Ge2BiSb3Te8 (Cm): density as a function of pressure

For Ge2BiSb3Te8 (Cm), the pressure was sought at which the density equalled 6.593 g/cm³ to within 0.040 g/cm³. The density was calculated with PET-OMat-S using UPET. Only the settings 0, 1.5, 3 and 4.5 GPa were accessible to the calculations.

The first run, at 4.5 GPa, gave 7.343 g/cm³. The current value was too high, and because pressure raises the density, the search turned to the side this implied. At 3 GPa the result was 7.165 g/cm³. The direction of the last step was correct, but the target had not yet been reached. A run at 1.5 GPa gave 6.929 g/cm³. A linear estimate put the target at approximately −0.6 GPa. The closest setting that could be used was 0 GPa, where the result was 6.587 g/cm³. The target was reached at 0 GPa, with a value of 6.587 g/cm³. The search had taken four runs.